This search looks among 10 crystals of four elements for an effective hole mass of 0.53 mₑ within 0.02 mₑ. Each candidate is calculated in turn with revPBE+D3(BJ) in Quantum ESPRESSO 7.5. The crystal structures used here had been relaxed beforehand with PBEsol. From earlier calculations, band gap is already known for each candidate:

| candidate | structure | band gap (eV) |
|---|---|---|
| Al4SbAs2P | P3m1 | 0.53 |
| MgZnCd4O6 | C2 | 0.34 |
| Zn3Cd2SeS4 | R3m | 0.97 |
| MgZn2Cd3O6 | C2 | 0.47 |
| AlGaInAs3 | P3m1 | 0.30 |
| AlBAsN | R3m | 0.32 |
| Al3InSb3As | R3m | 0.60 |
| AlGa2In3N6 | P31m | 0.66 |
| Mg3Zn2HgO6 | C2 | 1.10 |
| MgZn4CdO6 | C2 | 0.91 |

The choice of candidates draws on earlier results for crystals of four elements, in which those with a larger band gap mostly show a larger effective hole mass.

Starting with Mg3Zn2HgO6, the calculation gives 0.70 mₑ. Too high. Next is MgZn4CdO6, whose band gap of 0.91 eV is smaller, with a result of 0.54 mₑ. This crystal is the one that was looked for, and the search ends here.